Which biaxial strain in the (0001) plane gives Ga2SbAs (P3m1) a volume per atom of 25.96 Å³? The tolerance is 0.06 Å³. Runs with PET-OMAD-S in UPET settle this. The permitted settings are 0, +1, +2 and +3 %. Runs at other settings are not possible.

The first run, at 0 %, gives 25.56 Å³. It is known that stretching a crystal usually gives it more volume. The value reached so far is too low. The next run therefore uses +2 %. Its result is 26.38 Å³.

By a linear estimate, the target lies near +1.0 %. The next run uses +1 %, which is nearest. It gives 25.97 Å³. This lies within the tolerance, and the search ends.